We require the share of As replaced by Sb that brings the lattice parameter a of Ga2In2AsP3 (Pmm2) to 4.0766 Å (tolerance 0.0030 Å). Runs were made with UPET at the PET-OMat-S level. For this study, calculations are possible at 0, 33.3, 66.7 and 100 % and at no other setting.

The first run, at 33.3 %, gives 4.0991 Å. The result exceeds the target, but one run cannot show the trend. A second run at 100 % gives 4.1307 Å. Wrong direction: the next run was therefore at 0 %, on the opposite side, and gives 4.0759 Å. The value falls within tolerance, which concludes the search after three runs.

The runs described above are listed below in the order in which they were carried out.

| share replaced (%) | a (Å) |
|---|---|
| 33.3 | 4.0991 |
| 100 | 4.1307 |
| 0 | 4.0759 |